**Screening crystals that contain titanium by formation energy**

Of 9 crystals that contain titanium, we looked for one with a formation energy of -3.27 eV/atom to within 0.10 eV/atom, calculating the formation energy with PW91 in SIESTA for one candidate at a time. Earlier calculations had given the mean nearest-neighbour distance for every candidate, as listed below.

| candidate | mean nearest-neighbour distance (Å) |
|---|---|
| BaTiO3 (cubic perovskite) | 2.1761 |
| Ti3Pt3Si2Ge (P-6) | 2.5299 |
| TiZn (R-3m) | 2.7685 |
| TiTaCN (R3m) | 2.1732 |
| Ba2ZrTiO6 (Fm-3m) | 2.1951 |
| TiVSi4 (F222) | 2.5093 |
| BaTiO3 (Amm2) | 2.0735 |
| Ba2TiPbO6 (Fm-3m) | 2.2021 |
| TiNbCN (R3m) | 2.1690 |

For crystals that contain titanium, a larger mean nearest-neighbour distance had mostly come with a higher formation energy in earlier results, so the search followed that trend.

The search began with TiNbCN, at -1.26 eV/atom. Too high: the next choice was BaTiO3 (Amm2), whose mean nearest-neighbour distance was smaller at 2.0735 Å. The result was -3.31 eV/atom. It met the target of -3.27 eV/atom, so no further crystals were examined.